We want the pressure at which InAgSO (P3m1) has a lattice parameter a of 3.68 Å, with a tolerance of 0.01 Å. Each run is a PBEsol calculation in GPAW. The available settings are 0, 1, 2 and 4 GPa. Values between them cannot be run.

Starting at 0 GPa, the calculation gives 3.72 Å.

The next run uses 1 GPa and gives 3.70 Å. This choice follows from two facts: the value so far is too high, and pressure usually shortens the lattice parameters.

The linear estimate from the last two runs is about 2.0 GPa. At 2 GPa, the nearest available setting, the result is 3.68 Å.

This lies within the tolerance around the target, and the search is complete after three runs.